Here I determine the share of O replaced by S at which LiAgO (I4/mmm) reaches a density of 4.21 g/cm³, within 0.09 g/cm³, by calculation with SevenNet-0 in SevenNet. The settings available to me are 0, 25, 50, 75 and 100 %, and nothing in between.

The first run, at 25 %, gives 4.62 g/cm³. Since the result is too high and a single run shows no direction, I add a run at 75 %. It yields 3.83 g/cm³. A linear estimate from the last two runs puts the target at about 51 %. I use the nearest setting, 50 %, and obtain 4.26 g/cm³. I am now within the tolerance of the target and stop after three runs.